Calculations with PBE in VASP are used to identify the biaxial strain in the (0001) plane that brings the band gap of AlGaIn2O6 (R3) to 1.53 eV, within 0.02 eV. Only the settings -1.2, 0, +1.2 and +2.4 % are accessible to calculation.

An initial calculation at 0 % yields 1.85 eV. This value is too high, and a single run does not indicate in which direction to proceed. A second run is therefore made at -1.2 %, giving 1.99 eV. A straight line through the last two runs reaches the target at about +2.7 %. The nearest available setting is +2.4 %, which gives 1.53 eV. With this result the target of 1.53 eV is met within the tolerance, and the search is complete.